We sought, among 15 crystals that contain lithium, a crystal with a mean nearest-neighbour distance of 2.13 Å, within 0.03 Å. The mean nearest-neighbour distance was calculated for one candidate at a time with SevenNet-l3i5+D3(BJ) in SevenNet. Known values of mean atomic mass for the candidates are collected in the table below.

<table>
<tr><th>candidate</th><th>structure</th><th>mean atomic mass (u)</th></tr>
<tr><td>Li2MgTa2O7</td><td>I4/mmm</td><td>42.67</td></tr>
<tr><td>CaLiGaAs2</td><td>P3m1</td><td>53.32</td></tr>
<tr><td>LiLaH2F2</td><td>R3m</td><td>30.98</td></tr>
<tr><td>Li2O</td><td>antifluorite</td><td>9.96</td></tr>
<tr><td>Li9Bi2Sb</td><td>Immm</td><td>50.18</td></tr>
<tr><td>Li3AgF4</td><td>R-3m</td><td>25.59</td></tr>
<tr><td>LiNbO3</td><td>R3c</td><td>29.57</td></tr>
<tr><td>Li4Ta3NbO12</td><td>R3</td><td>42.78</td></tr>
<tr><td>LiScO2</td><td>R-3m</td><td>20.97</td></tr>
<tr><td>LiScSe2</td><td>I4_1/amd</td><td>52.46</td></tr>
<tr><td>LiBeN</td><td>P2_1/c</td><td>9.99</td></tr>
<tr><td>LiMgN</td><td>P4_2/mmc</td><td>15.08</td></tr>
<tr><td>Li2CdGeSe4</td><td>I-42m</td><td>64.35</td></tr>
<tr><td>Li2AlGaGe2</td><td>R3m</td><td>42.64</td></tr>
<tr><td>NaLiO</td><td>half-Heusler</td><td>15.31</td></tr>
</table>

Among crystals that contain lithium, a higher mean atomic mass has in earlier results mostly gone with a larger mean nearest-neighbour distance. The selection of candidates was guided accordingly.

For Li2CdGeSe4, taken first, the result is 2.44 Å.

This is too high, so a crystal with a lower mean atomic mass was chosen next: Li9Bi2Sb, with a mean atomic mass of 50.18 u. It gives 2.80 Å.

That Li9Bi2Sb lies further from the target than expected shows that the mean atomic mass is not all that matters. As the result exceeds the target, we turned to NaLiO, whose mean atomic mass is lower (15.31 u). The calculated value is 2.21 Å.

The last two results, connected by a straight line, point to a mean atomic mass of around 10.58 u. Of those remaining, LiBeN lies nearest at 9.99 u and yields 1.75 Å.

Joining the last two points by a straight line suggests a mean atomic mass of roughly 14.38 u. We therefore calculated LiMgN (15.08 u), the closest of those left, obtaining 2.14 Å.

Its value matches the target of 2.13 Å within the tolerance, so this is the crystal being looked for.